## Li3Bi (I4/mmm): mean nearest-neighbour distance controlled by share of Bi replaced by Sb

The mean nearest-neighbour distance of Li3Bi (I4/mmm) is to be brought to 2.834 Å, within 0.003 Å, by varying the share of Bi replaced by Sb. Each run is a PBEsol calculation in VASP. Only the settings 0, 33.3, 66.7 and 100 % are available for runs.

The search starts at 66.7 %, which gives 2.817 Å. Too low. With one run the direction is unknown, so a second run is made at 0 %. It gives 2.876 Å. A straight line through the last two runs reaches the target at about 47 %. The nearest available setting is 33.3 %, which gives 2.834 Å. This matches the target of 2.834 Å within the tolerance, so the search ends after three runs.